Which of 14 crystals that contain calcium has an effective hole mass of 0.204 mₑ, within a tolerance of 0.050 mₑ? To answer this, the effective hole mass is computed for each candidate in turn with LAK in VASP.

The table below lists the band gap of every candidate, taken from earlier calculations.

| candidate | structure | band gap (eV) |
|---|---|---|
| CaZnO2 | R-3m | 3.41 |
| SrCa2SbN | P4/mmm | 0.49 |
| Ca2TiPbO6 | Fm-3m | 2.42 |
| CaCO3 | R-3c | 5.78 |
| Ca2AuN | Heusler | 0.58 |
| CsCaH3 | cubic perovskite | 3.80 |
| SrCaAsI | Pmm2 | 1.08 |
| CaTi2PbO6 | Cmcm | 1.78 |
| CaPbO3 | I4/mcm | 0.42 |
| SrCa2AsBr3 | P4/mmm | 1.86 |
| Sr2CaAsBr3 | P4/mmm | 1.91 |
| Ca2ZrTiO6 | Fm-3m | 3.10 |
| Sr2CaSbN | P4/mmm | 0.38 |
| CsCaBr3 | cubic perovskite | 5.19 |

Earlier results for crystals that contain calcium show that those with a larger band gap mostly have a larger effective hole mass, and this tendency guides the choice of candidates.

1. The first calculation concerns SrCaAsI and yields an effective hole mass of 0.926 mₑ.
2. As the result is too high, CaPbO3 is chosen next, its band gap of 0.42 eV being smaller. It produces 1.331 mₑ.
3. For CaPbO3, the result moved away from the target in spite of the rule of thumb. Evidently the band gap is not all that matters, and further candidates are considered. Since the value exceeds the target, the search turns to a crystal with a smaller band gap, namely Sr2CaSbN (0.38 eV). The result is 0.228 mₑ.

With this value the search is complete, as this crystal meets the requirement.